At which pressure does the product of resistivity and mean free path of Nb (bcc) come to 3.75 ×10⁻¹⁶ Ω m², within 0.01 ×10⁻¹⁶ Ω m²? Calculations with PBEsol in the unnamed plane-wave code answer this. No values are stored for settings other than 0, 5, 10, 15 and 20 GPa.

Starting at 0 GPa gives a value of 3.84 ×10⁻¹⁶ Ω m².

With the first run at an extreme setting and a result above the target, there is no room to go further out. The search continues with 5 GPa and obtains 3.75 ×10⁻¹⁶ Ω m².

This is within the tolerance, so the search ends here.